Which of 9 crystals of space group P-62m has a density of 12.244 g/cm³, within 0.300 g/cm³? We calculated the density for one candidate at a time with r2SCAN in VASP. Known values of the mean atomic mass for the candidates are as follows.

| candidate | mean atomic mass (u) |
|---|---|
| Ta6As5P | 124 |
| Ti5Nb | 55 |
| Na5Mg | 23 |
| V3Au2TeS6 | 72 |
| Ba2H3NO6 | 32 |
| Ti5V | 48 |
| TaNb5C6 | 60 |
| Ti5Ta | 70 |
| Ta2NbN3 | 83 |

The choice is guided by earlier results for crystals of space group P-62m: in these, a higher mean atomic mass usually comes with a higher density.

We began with V3Au2TeS6, which gives 6.886 g/cm³.

The value is too low, so the next candidate, Ta6As5P, has a higher mean atomic mass (124 u). It yields 12.041 g/cm³.

This meets the target of 12.244 g/cm³, so it is the crystal in question.